I looked for a crystal among 10 crystals that contain chlorine with a band gap of 7.7 eV, within 0.1 eV, calculating the band gap for one candidate at a time with PBE0 in the unnamed plane-wave code. For all candidates, the mean atomic mass is known beforehand. The values are listed below.

| candidate | mean atomic mass (u) |
|---|---|
| SrCl2 (fluorite) | 52.84 |
| KCl (rock salt) | 37.27 |
| CdCl2 (R-3m) | 61.10 |
| RbCl (rock salt) | 60.46 |
| BaHCl (P4/nmm) | 57.93 |
| CaCl2 (rutile) | 36.99 |
| CsPbCl3 (cubic perovskite) | 89.29 |
| AlCl3 (C2/m) | 33.33 |
| KCl (zinc blende) | 37.27 |
| KCl (CsCl type) | 37.27 |

Earlier results for crystals that contain chlorine show that those with a higher mean atomic mass mostly have a smaller band gap. I used this to guide the choice of the next candidate.

The band gap of KCl (CsCl type), the first candidate, is 6.9 eV.

The value is below the target. Moving to a lower mean atomic mass, I calculated AlCl3, whose mean atomic mass is 33.33 u, and found 7.7 eV.

With this result, the crystal meets the target value 7.7 eV, and no further candidates were needed.